Density of BaHg2As2 (I4/mmm) as a function of strain along [110] under uniaxial stress

This search determines the strain along [110] under uniaxial stress that gives BaHg2As2 (I4/mmm) a density of 8.948 g/cm³ within 0.008 g/cm³. Each run is a PBEsol calculation in Quantum ESPRESSO 7.5. Results can be obtained for -2.4, -1.2, 0, +1.2 and +2.4 %, and for no setting in between or beyond.

The search begins at −1.2 %, which gives 9.023 g/cm³.
The next run uses +1.2 % and gives 8.944 g/cm³. It was chosen because the value so far is too high and stretching a crystal usually lowers its density.
With this result the target of 8.948 g/cm³ is met within the tolerance, after two runs in total.